# Crystals of two elements: locating a crystal with a prescribed density

We searched 10 crystals of two elements for a crystal whose density equals 4.512 g/cm³ to within 0.500 g/cm³, calculating one candidate at a time with PBE+D3(BJ) in the unnamed code.

The mean atomic mass was already known for every candidate and is listed below.

| candidate | mean atomic mass (u) |
|---|---|
| Hf2C (P4/nmm) | 123.0 |
| HC2 (P6/mmm) | 8.3 |
| SiS2 (2H-MoS2 type) | 30.7 |
| Na2F (CdI2 type) | 21.7 |
| PbSe (Cmcm) | 143.1 |
| Al2O3 (Pmm2) | 20.4 |
| AlIr (CsCl type) | 109.6 |
| MnS (rock salt) | 43.5 |
| As3P13 (P1) | 39.2 |
| TiSe2 (CdI2 type) | 68.6 |

Earlier results for crystals of two elements showed that those with a higher mean atomic mass mostly had a higher density. This guided the choice of candidates.

For Hf2C, the first crystal calculated, the result was 13.888 g/cm³. The next candidate, Na2F, was chosen for its lower mean atomic mass of 21.7 u, because the previous value was too high. It gave 1.899 g/cm³. A linear estimate from the two most recent results put the target near a mean atomic mass of 43.8 u. The closest remaining candidate was MnS, with 43.5 u, which yielded 4.569 g/cm³. At 4.569 g/cm³, the value for MnS satisfied the target.